Which of the crystals of space group P4/mmm has the wanted volume per atom

Here, 12 crystals of space group P4/mmm are candidates, and the task is to find one whose volume per atom is 15.015 Å³, within 0.200 Å³. Volume per atom is calculated for each in turn with PBE in GPAW. For every candidate, the mean atomic mass is known in advance:

| candidate | mean atomic mass (u) |
|---|---|
| ZrNbN2 | 53 |
| Al2RhIr | 87 |
| ZnAlNi6C2 | 47 |
| NbWC2 | 75 |
| Cs2Sn2IBrCl4 | 85 |
| Sr2ScVO6 | 37 |
| MgAlHC | 16 |
| NbRu6Mo | 99 |
| MnFe2Pt9 | 160 |
| HfTaSiC | 100 |
| AgRh | 105 |
| Rb2Sn2O5 | 54 |

In earlier results for crystals of space group P4/mmm, crystals with a higher mean atomic mass mostly show a larger volume per atom, and the candidates are chosen accordingly. First, Sr2ScVO6 is calculated, giving 12.743 Å³. Since the result is too low, ZnAlNi6C2 is chosen for its higher mean atomic mass (47 u). It gives 10.739 Å³. The result for ZnAlNi6C2 moved away from the target, against the rule of thumb, so mean atomic mass is not all that counts. The search goes on. NbWC2 follows, as its mean atomic mass of 75 u is higher and the last result was too low. The result is 10.802 Å³. Too low. Next comes NbRu6Mo, whose mean atomic mass is higher at 99 u, and it gives 14.468 Å³. From a linear estimate through the last two results, the target lies near a mean atomic mass of 103 u. The closest remaining candidate is AgRh, at 105 u, giving 15.974 Å³. Too high. Next comes HfTaSiC, whose mean atomic mass is lower at 100 u, and it gives 14.996 Å³. This is within the tolerance of the target, so this crystal is the one sought.